We searched among 12 films that contain antimony for one with a work function of 5.4 eV, within 0.1 eV, calculating the work function with PBEsol in the unnamed code for one candidate at a time. For each candidate, the mean nearest-neighbour distance obtained in earlier calculations is given in the table below.

| candidate | crystal structure | film | mean nearest-neighbour distance (Å) |
|---|---|---|---|
| PtSbAs(001) | P2_13 | 15.6 Å | 2.52 |
| CaSb2(100) | Cmcm | 6.8 Å | 3.06 |
| Nb2SbC(11-20) | P6_3/mmc | 8.3 Å | 2.31 |
| Cu3SbSe4(100) | I-42m | 8.4 Å | 2.37 |
| GaPd2Sb(100) | Pmn2_1 | 7.4 Å | 2.52 |
| Ga3Sb2N(100) | I-4m2 | 3.9 Å | 2.25 |
| SrCaSb(100) | I4/mmm | 12.1 Å | 3.25 |
| Ti2Cr2Sb3P(10-10) | – | 14 Å, P at the surface | 2.61 |
| LaScSb(100) | I4/mmm | 4.5 Å | 3.02 |
| Al4SbP3(11-20) | R3m | 6.0 Å | 2.38 |
| Hf2AlPt2Sb(110) | I-42d | 4.4 Å | 2.57 |
| SbO2(001) | C2/c | 9.2 Å | 1.97 |

Since earlier results for films that contain antimony show that a smaller work function is mostly found where the mean nearest-neighbour distance is larger, the search was directed accordingly.

The first candidate, Al4SbP3(11-20), gives a work function of 5.2 eV.

The value falls short of the target, and we therefore selected Ga3Sb2N(100), whose mean nearest-neighbour distance of 2.25 Å is smaller. Its calculation gives 4.4 eV.

Against the rule of thumb, Ga3Sb2N(100) yields a value further from the target, so the mean nearest-neighbour distance alone cannot account for the trend. We continued with the candidates still left. As the value lies below the target, the search continued with SbO2(001), which has a smaller mean nearest-neighbour distance of 1.97 Å and gives 5.3 eV.

With agreement within the tolerance, this crystal is the one sought, found after three runs.